### Which biaxial strain in the (0001) plane gives TiMoN2 (P-6) the wanted density

The density of TiMoN2 (P-6) should come to 6.80 g/cm³, within 0.01 g/cm³. The question is which biaxial strain in the (0001) plane achieves this, and PET-OMat-S calculations in UPET 0.3.1 settle it. The calculations could be run only at -0.8, 0, +0.8 and +1.6 %.

The first run, at 0 %, gives 6.73 g/cm³. So far the value is too low. Physics tells us that stretching a crystal usually lowers its density. That points the search toward -0.8 %. The run there gives 6.80 g/cm³. That is within the tolerance, so the search ends here.